## Search among crystals of space group R3m for a given longitudinal speed of sound

Which of 11 crystals of space group R3m has a longitudinal speed of sound of 9.5 km/s, within 0.2 km/s? The longitudinal speed of sound is calculated with PET-OMat-S in UPET, one candidate at a time. From earlier calculations, the volume per atom is available for every candidate. These values are tabulated below.

| candidate | volume per atom (Å³) |
|---|---|
| Ta2Co9W | 11.8 |
| Ga5As4P | 23.2 |
| TaSi4C5 | 11.2 |
| Cd5Hg2TeS6 | 27.7 |
| Zn5Hg2Te6S | 30.2 |
| GaBP2 | 16.1 |
| Al4GaN5 | 10.9 |
| Li4NiHg2Sn | 16.8 |
| ZnCd3Se3S | 27.3 |
| Ga3B2P5 | 17.0 |
| TaNbSiC | 14.3 |

For crystals of space group R3m, a larger volume per atom has mostly been found together with a lower longitudinal speed of sound in earlier results. The next candidate was selected on this basis. The first candidate is Cd5Hg2TeS6. Its longitudinal speed of sound comes out as 3.5 km/s. Below target, hence a candidate with a smaller volume per atom: Al4GaN5 (volume per atom 10.9 Å³) gives 9.6 km/s. The crystal sought is therefore this one. No further candidates were examined.